## The pressure at which NaLiBrCl (R3m) reaches the wanted minimum direct gap

The question was at which pressure the minimum direct gap of NaLiBrCl (R3m) reaches 5.65 eV, to within 0.01 eV. I've tried to answer it with HSE06@PBE calculations in GPAW. Bear in mind that the structures were relaxed with a different method, PBE, before these runs. I should mention that I'm limited to 0, 0.5, 1 and 1.5 GPa, and runs at any other setting aren't possible.

I started at 0 GPa, which gave 5.58 eV. The opening run took the setting at one limit of the range and fell short. Every remaining candidate therefore lay on one side, and 1 GPa came next, giving 5.71 eV.

A linear estimate from the last two points puts the target at roughly 0.54 GPa, so the next run was at 0.5 GPa, the closest available setting, giving 5.65 eV. That falls within the tolerance, so no further runs were needed.